Suppose we need the uniaxial stress of Mn5FeSn2 (Amm2) to be 2.27 GPa, within 0.40 GPa. We find the strain along [010] under uniaxial stress that achieves this by calculating with PBEsol in the unnamed plane-wave code at one setting after another. Runs were not possible at arbitrary settings. We could use -2, -1, +1 and +2 % and no others.

Our first calculation is at −2 %. The result is −4.53 GPa. The result so far is too low. Since more stretching needs more tensile stress, the next setting should lie on the side that corrects this, so we ran +1 %, which gave 1.99 GPa. This meets the target within the tolerance, and the search stops here. All together, two runs were made.